We look for a crystal among 9 crystals that contain nitrogen whose effective electron mass is 0.222 mₑ, to within 0.010 mₑ. Each candidate is calculated separately with LDA, using Quantum ESPRESSO 7.5. All structures come from a preceding relaxation carried out with PBEsol. For each candidate, the band gap is known from previous calculations, as listed here.

| candidate | band gap (eV) |
|---|---|
| Be2CdN2 (P-3m1) | 1.3 |
| SrCN2 (R-3m) | 2.9 |
| YInN2 (P-4m2) | 0.5 |
| TiSi2N4 (R3m) | 1.5 |
| YAl4InN6 (Cm) | 2.2 |
| Li4NCl (R-3m) | 1.7 |
| MgBe2N2 (P-3m1) | 4.1 |
| Ge2N2O (Cmc2_1) | 2.8 |
| GaBN2 (P3m1) | 3.4 |

Earlier results for crystals that contain nitrogen show that those with a larger band gap mostly have a larger effective electron mass. This guides the choice of the next candidate. The first calculation, for Ge2N2O, gives 0.321 mₑ. Too high. The next candidate should have a smaller band gap, so we take Li4NCl, whose band gap is 1.7 eV. Result: 0.422 mₑ. Against expectation, the value for Li4NCl moved away from the target. We keep in mind that the band gap is only a rough guide and carry on. Since we are above the target, we move to a smaller band gap. YInN2, at 0.5 eV, gives 0.216 mₑ. That meets the target of 0.222 mₑ, so the search stops with this crystal.